This memo describes a search among 9 indium vacancies for one with a defect formation energy of 7.280 eV, within 0.300 eV. Candidates are calculated one by one with PET-OMat-S in UPET 0.3.1. Earlier calculations provide the outward shift of the neighbours for each candidate. These values are given in the following table.

| candidate | crystal structure | defect | mean outward shift of neighbours (Å) |
|---|---|---|---|
| AlGaIn2As4 | R3m | In vacancy (site 2 of 2), cell of 31 atoms | -0.26 |
| InGaZnO4 | R3m | In vacancy, cell of 27 atoms | 0.24 |
| AlIn3O6 | R3 | In vacancy (site 1 of 3), cell of 39 atoms | 0.18 |
| Al2GaInN4 | I-4 | In vacancy, cell of 31 atoms | 0.21 |
| AlInB2P4 | R3m | In vacancy, cell of 31 atoms | -0.52 |
| GaInO3 | R32 | In vacancy, cell of 39 atoms | 0.16 |
| In2SbAs | P3m1 | In vacancy (next to 1 As and 3 Sb), cell of 35 atoms | -0.47 |
| ZnIn2O4 | spinel | In vacancy, cell of 27 atoms | 0.20 |
| Al3GaIn2As6 | C2/m | In vacancy, cell of 35 atoms | -0.07 |

Earlier results for indium vacancies show that those with a larger outward shift of the neighbours mostly have a higher defect formation energy. This guides the choice of the next candidate.

The search begins with the In vacancy in AlIn3O6. Its defect formation energy is calculated as 7.790 eV. With the result too high, a candidate with a smaller outward shift of the neighbours is selected, namely the In vacancy in GaInO3 at 0.16 Å. It yields 7.403 eV. The search is therefore complete, with this crystal as the result after two runs.